# Screening of crystals that contain tin for a chosen minimum direct gap

We seek, among 11 crystals that contain tin, a crystal whose minimum direct gap equals 1.26 eV to within 0.10 eV. Each candidate is computed in turn with HSE06 in VASP. Prior to these calculations, the geometries were relaxed using PBE.

Known values of mean atomic mass for all candidates are given in the following table.

```
candidate    structure  mean atomic mass (u)
SnSiO4            F222                 35.13
KLaSn2O6        P4/mmm                 51.14
SnPbTeS             Cm                121.39
Si2Sn             C2/m                 58.29
CsRbSn2Br6      P4/mmm                 93.52
ZrSnPb2O6           Cm                 72.03
SrSc2SnO6          R32                 39.22
SiGe2Sn3O12         P2                 40.08
Sn2Pb3S5          C2/m                101.93
Tl2SnPbICl5       Pmmm                103.88
BaSrHfSnO6        Pmmm                 61.81
```

Guided by earlier results for crystals that contain tin, in which a higher mean atomic mass mostly accompanies a smaller minimum direct gap, the search picks candidates accordingly. The first candidate, KLaSn2O6, gives a minimum direct gap of 3.26 eV. A higher mean atomic mass is needed, and CsRbSn2Br6 (93.52 u) is calculated next, returning 1.20 eV. This identifies the crystal sought, which concludes the search.